This memo sets out a search for the pressure giving TiSn3Se2S6 (C2) a lattice parameter b of 7.24 Å within 0.01 Å, using PBEsol calculations in VASP 6.6.1. The settings that can be calculated are 0, 0.5, 1 and 1.5 GPa. Values in between cannot be run.

A first calculation at 0 GPa yields 7.33 Å.

The value so far is too high. Since pressure usually shortens the lattice parameters, the next setting is 0.5 GPa, on the side this indicates. It gives 7.30 Å.

The last two runs, joined by a straight line, point to about 1.50 GPa. The run at 1.5 GPa, the nearest available, gives 7.24 Å.

That is close enough to the target, and the search stops at this point.

For reference, all runs are tabulated below in chronological order.

| pressure (GPa) | b (Å) |
|---|---|
| 0 | 7.33 |
| 0.5 | 7.30 |
| 1.5 | 7.24 |